Setting the phonon-limited resistivity at 300 K of HfN (rock salt) by variation of biaxial strain in the (110) plane

Target: phonon-limited resistivity at 300 K of HfN (rock salt) equal to 10.59 μΩ cm, within 0.08 μΩ cm. The biaxial strain in the (110) plane needed is found from PBEsol calculations in the unnamed plane-wave code. Only the settings -3.6, -2.4, -1.2 and 0 % are available for calculation.

The first run is made at 0 %. Result: 11.18 μΩ cm.

Since the first run, at the outermost setting, came out too high, the search is confined to the settings on one side of it. The next run, at -1.2 %, gave 10.54 μΩ cm.

This falls within the tolerance, so no further settings were tried.

For exactly 10.59 μΩ cm, interpolation between runs gives about -1.11 %.